# Target minimum optical phonon frequency among crystals of space group I-42m

Which of 10 crystals of space group I-42m has a minimum optical phonon frequency of 68.62 cm⁻¹, within 1.00 cm⁻¹? Candidates are calculated one at a time with PBEsol in GPAW 26.7.0.

We list the bulk modulus of the candidates in the table below. The values are taken from earlier calculations.

| candidate | bulk modulus (GPa) |
|---|---|
| LiAlCd2Te4 | 35.3 |
| Al4Sb3As | 58.1 |
| Mg2AlCuSe4 | 58.3 |
| Rb2GaInSe4 | 23.2 |
| Cs2GaInSe4 | 22.2 |
| Ga2CdGeAs4 | 65.5 |
| In4SbAs2P | 55.6 |
| K2GaInSe4 | 24.7 |
| Mg2InCuS4 | 66.2 |
| TiZnCu2S4 | 88.3 |

Earlier results for crystals of space group I-42m show that those with a higher bulk modulus mostly have a higher minimum optical phonon frequency. This guides the choice among the candidates.

The first calculation, for In4SbAs2P, gives 47.12 cm⁻¹. This result is too low, so the next candidate should have a higher bulk modulus. It is TiZnCu2S4, with a bulk modulus of 88.3 GPa, and gives 69.07 cm⁻¹. The crystal therefore meets the target. No further candidates were examined.